Matching a wanted Young's modulus within crystals that contain antimony

The question here is which of 14 crystals that contain antimony has a Young's modulus of 188.89 GPa, within 3.00 GPa. We calculate the Young's modulus for one candidate at a time, using MACE-MPA-0 in MACE. We start from results that are already available. Earlier calculations give the following values of mean nearest-neighbour distance for the candidates.

```
candidate	mean nearest-neighbour distance (Å)
ZnSnSbP (Pmm2)	2.5251
TaAg2SbO6 (R-3)	2.1001
Al2Ni6BiSb (Pmm2)	2.4181
BaMg2Sb2 (P-3m1)	3.0262
TiGaSb (Fdd2)	2.7557
Al2GaIn3Sb6 (P-4m2)	2.7389
In4SbAs2P (Pmm2)	2.6526
GaIn2Sb3 (P3m1)	2.7758
Al2Ga3SbP4 (R3m)	2.3967
Y2Mg3Sb4 (P-43m)	2.9648
ZrZn4Sb2P2 (P4/mmm)	2.5464
Ga2B2Sb3As (Pm)	2.2947
Bi4SbIO4 (C2/m)	2.5068
In4SbP3 (P-43m)	2.6371
```

In crystals that contain antimony, as earlier results show, the Young's modulus mostly decreases as the mean nearest-neighbour distance becomes larger. This served as our guide in the search.

Our first candidate, Al2GaIn3Sb6, gives a Young's modulus of 53.43 GPa. The result is below the target. We therefore pick TaAg2SbO6, whose mean nearest-neighbour distance is smaller at 2.1001 Å, and obtain 187.87 GPa. This is within the tolerance of the target value, so this crystal is the one we wanted and no further candidates need to be checked.